Which of 9 crystals that contain antimony has an effective electron mass of 0.45 mₑ, within 0.02 mₑ? The effective electron mass is calculated with PW91 in SIESTA, one candidate at a time. The structures used here come from an earlier relaxation with PBE.

For each candidate the band gap is already known from earlier calculations:

```
candidate	band gap (eV)
Al3Ga2Sb3As2 (Cm)	0.393
K3SbTe4 (R3c)	0.361
Al6Sb3AsP2 (Cm)	0.444
Pb4BiSb3O14 (R-3m)	1.201
Al6Sb3As2P (Cm)	0.462
Tl3SbTe3 (R3m)	0.568
Li2TaSbO6 (R-3)	2.735
Zr4BiSb3O14 (R-3m)	2.075
Si4BiSb3O14 (R-3m)	2.007
```

Earlier results for crystals that contain antimony show that those with a larger band gap mostly have a larger effective electron mass. This guides the choice. For the first candidate, Li2TaSbO6, the calculation gives 0.62 mₑ. Too high. A smaller band gap should help, so the next candidate is Zr4BiSb3O14, with a band gap of 2.075 eV. It gives 0.55 mₑ. From a straight line through the two latest results, we expect the target near a band gap of 1.132 eV. The nearest remaining candidate is Pb4BiSb3O14, with 1.201 eV, which gives 1.50 mₑ. Contrary to expectation, the result for Pb4BiSb3O14 lies further from the target. The band gap is only a rough guide, and we continue. Since the value is too high, we choose K3SbTe4, whose band gap is smaller, at 0.361 eV. Its result is 0.45 mₑ. This is the crystal we were looking for, so the search ends here.